The task is to pick from 11 sheets that contain iodine the one whose electron affinity comes within 0.07 eV of 3.82 eV. Calculations with r2SCAN+D3(BJ) in GPAW 26.7.0 are run for one candidate at a time.

Earlier calculations give the band gap of each candidate, as listed in the table below.

<table>
<tr><th>candidate</th><th>form</th><th>band gap (eV)</th></tr>
<tr><td>Mg3ICl5</td><td>single layer</td><td>5.864</td></tr>
<tr><td>Cd2I3Cl</td><td>3 layers</td><td>2.480</td></tr>
<tr><td>BiI3</td><td>2 layers</td><td>2.824</td></tr>
<tr><td>CdI2</td><td>3 layers</td><td>2.759</td></tr>
<tr><td>SbAsI6</td><td>single layer</td><td>2.291</td></tr>
<tr><td>GeI2</td><td>single layer</td><td>2.443</td></tr>
<tr><td>CuI</td><td>5 layers</td><td>2.148</td></tr>
<tr><td>ZrIN</td><td>2 layers</td><td>1.738</td></tr>
<tr><td>MgZnI4</td><td>2 layers</td><td>2.484</td></tr>
<tr><td>BiSbI6</td><td>3 layers</td><td>2.306</td></tr>
<tr><td>BiIO</td><td>3 layers</td><td>1.901</td></tr>
</table>

Earlier results for sheets that contain iodine show that band gap and electron affinity mostly move in opposite directions, so that a larger band gap tends to go with a smaller value of electron affinity. We use this to guide the choice among the candidates. First we calculate ZrIN and obtain an electron affinity of 4.41 eV. Since the result is too high, we choose Cd2I3Cl, whose band gap of 2.480 eV is larger. The calculation gives 4.15 eV. The value lies above the target, so the next candidate should have a larger band gap. We take BiI3, with 2.824 eV, and obtain 3.86 eV. This crystal is therefore the one we were looking for.